My aim was to find the biaxial strain in the (0001) plane for which the mean nearest-neighbour distance of Ga4Se3S (P3m1) comes to 2.4184 Å with an accuracy of 0.0010 Å. I did this with PBE+D3(BJ) in VASP. Only -3.6, -2.4, -1.2 and 0 % could be used as settings in my runs.

At 0 %, where I began, the value came out as 2.4359 Å. The value so far was too high. Since stretching a crystal usually moves its atoms apart, I moved to −2.4 %, which gave 2.4183 Å.

Since this lies within the tolerance, I took it as the final result and stopped. If I interpolate between the runs, exactly 2.4184 Å would be reached at about −2.39 %.